### Finding the biaxial strain in the (0001) plane that gives MgGaInO4 (R3m) a desired minimum direct gap

Suppose we need the minimum direct gap of MgGaInO4 (R3m) to be 4.33 eV, within 0.01 eV. Calculations with PBEsol0 in VASP tell us which biaxial strain in the (0001) plane achieves this. Before these calculations, all structures were relaxed with r2SCAN. Calculations are available only at the following settings: -1.6, -0.8, 0, +0.8 and +1.6 %.

At 0 %, the first run gives 4.47 eV.

The value is too high, and the direction to move is not yet known, so a second run follows at +1.6 %. It yields 4.33 eV.

That is close enough to the target of 4.33 eV, and the search stops.